Search over pressure for a target lattice parameter a in Si4SnC5 (R3m)

The task is to find the pressure at which the lattice parameter a of Si4SnC5 (R3m) reaches 3.12 Å, within 0.01 Å, using PET-MAD-S 1.6 calculations in UPET. Only the settings 0, 3, 6, 9 and 12 GPa were available for the runs.

With the setting at 0 GPa, the first result is 3.18 Å. The value so far is too high. Since pressure usually shortens the lattice parameters, the next setting is 6 GPa, which gives 3.15 Å. The last two runs, joined by a straight line, point to about 12.0 GPa. The run is made at 12 GPa, the nearest available setting, with a result of 3.12 Å. With this value inside the tolerance, the search stops after three runs.

The table that follows gives every run in the sequence in which it was carried out.

\begin{tabular}{lr}
\hline
pressure (GPa) & a (Å) \\
\hline
0 & 3.18 \\
6 & 3.15 \\
12 & 3.12 \\
\hline
\end{tabular}